Finding a crystal with a given band gap among crystals of space group P6_3mc

The aim is to identify, among 13 crystals of space group P6_3mc, one with a band gap of 4.281 eV (within 0.200 eV), calculating candidates one after another with PBE in CP2K 2026.2. All crystal structures were relaxed beforehand with r2SCAN.

The table that follows gives the mean atomic mass of each candidate, known in advance.

```
candidate  mean atomic mass (u)
ZnPbSeS                      96
TaSiC2                       58
SiGeO4                       27
CdS                          72
GeSnO4                       43
HfGeO4                       53
LiScGe                       42
HgS                         116
ZnS                          49
ScAuGe                      105
TiAlWC                       68
MgZn4O5                      37
TiGeO4                       31
```

The choice of candidates was guided by earlier results for crystals of space group P6_3mc, in which those with a higher mean atomic mass mostly show a smaller band gap. For ZnPbSeS, the first candidate, the result is 0.567 eV. Below target. Next is MgZn4O5, chosen for its lower mean atomic mass (37 u), with the result 1.060 eV. Since the value falls short, a candidate with a lower mean atomic mass comes next. That is SiGeO4 (27 u), which gives 4.349 eV. This matches 4.281 eV within the tolerance, and the search ends with this crystal.